**Setting the biaxial strain in the (001) plane for a target density in Ni3PtSi2Ge2 (P4mm)**

The task is to find the biaxial strain in the (001) plane at which Ni3PtSi2Ge2 (P4mm) has a density of 9.09 g/cm³, within 0.02 g/cm³. Calculations with PBE, run in GPAW, provide the answer. The available runs cover -3, -2, -1 and 0 % and nothing in between.

We start at 0 % and obtain 8.87 g/cm³. The value so far is too low. Since stretching a crystal usually lowers its density, the next setting to try is -2 %, which gives 9.08 g/cm³. With the target reached within the tolerance, no further runs are needed. In total the search took two runs.